## Finding a crystal with a wanted minimum direct gap among crystals of three elements

The aim is to find, among 9 crystals of three elements, a crystal whose minimum direct gap is 1.255 eV within 0.200 eV. Each candidate is calculated in turn with PBE+D3(BJ) in VASP. The crystal structures were relaxed beforehand with PBE. Known for all candidates is the mean atomic mass, listed here:

```
candidate       mean atomic mass (u)
MgZn3O4 (Amm2)                    36
SiGeO4 (P2_1)                     27
K4NaCl5 (C2/m)                    36
SnSeS (Imma)                      77
K5Sr2P3 (Fmmm)                    46
Al2AsP (R3m)                      40
SiCO4 (C222_1)                    17
GeSnO4 (P2/c)                     43
Ga3As2P (P3m1)                    65
```

The choice rests on earlier results for crystals of three elements, in which a higher mean atomic mass mostly comes with a smaller minimum direct gap.

First up is Al2AsP, with a result of 2.098 eV. Too high, so the search moves to a higher mean atomic mass. K5Sr2P3, at 46 u, gives 0.439 eV. Linear estimate from the last two results: a mean atomic mass of about 43 u. The closest remaining candidate is GeSnO4, at 43 u, giving 1.279 eV. This crystal meets the target within the tolerance, which ends the search.